A crystal with a target bulk modulus among crystals that contain strontium

The question is which of 15 crystals that contain strontium has a bulk modulus of 68.39 GPa, within 5.00 GPa. I calculated the bulk modulus one candidate at a time with PET-OMat-S in UPET. Earlier calculations give the mean nearest-neighbour distance of each candidate, listed in the table below.

| candidate | structure | mean nearest-neighbour distance (Å) |
|---|---|---|
| SrCa | CsCl type | 3.95 |
| SrAlGa3 | I-4m2 | 2.77 |
| SrCo3O4 | Pm-3m | 2.30 |
| SrLi4 | P6_3/mmc | 3.05 |
| SrZrAl8 | C2/m | 2.75 |
| SrNiWPbO6 | F-43m | 2.14 |
| Sr2NiWS6 | Fm-3m | 2.54 |
| Sr3Ir2S7 | C2/m | 2.54 |
| SrMoGeO6 | P312 | 2.00 |
| SrSi2 | P4_132 | 2.69 |
| Sr2FePtO6 | P4/mmm | 2.14 |
| SrY2CoO5 | Immm | 2.21 |
| SrCuO2 | P4/mmm | 2.14 |
| SrLaPd4Ge4 | P4/mmm | 2.72 |
| Sr2Cu2SiGe | Pmm2 | 2.69 |

I chose the next candidate using a trend from earlier results: for crystals that contain strontium, a larger mean nearest-neighbour distance mostly means a lower bulk modulus.

1. For SrCo3O4, my first candidate, the bulk modulus is 131.45 GPa.
2. Since the value is too high, the next choice is SrAlGa3, whose mean nearest-neighbour distance is larger at 2.77 Å. The result is 50.26 GPa.
3. That is too low. The next candidate has a smaller mean nearest-neighbour distance. It is Sr2NiWS6, at 2.54 Å, and it gives 69.36 GPa.

This is the one, and the search ends here.